Search over pressure for WMoO6 (P4/mmm). Target lattice parameter c: 7.5268 Å within 0.0090 Å. Each run is a PBEsol calculation in VASP. Calculations can be done for 0, 2.5, 5 and 10 GPa and for no other settings.

At 0 GPa, the first calculation gives 7.5985 Å.
The value so far is too high. It is known that pressure usually shortens the lattice parameters. So the next setting is 2.5 GPa. It gives 7.5721 Å.
A straight line through the last two runs reaches the target at about 6.8 GPa. The nearest available setting is 5 GPa. It gives 7.5470 Å.
The value moved toward the target but did not reach it. 10 GPa, further on, gives 7.5003 Å.
The target 7.5268 Å lies between the results for 5 GPa and 10 GPa. These two are neighbours among the available settings. Both results are outside the tolerance. The closest is 5 GPa, at 7.5470 Å. Linear interpolation puts the target at about 7.2 GPa.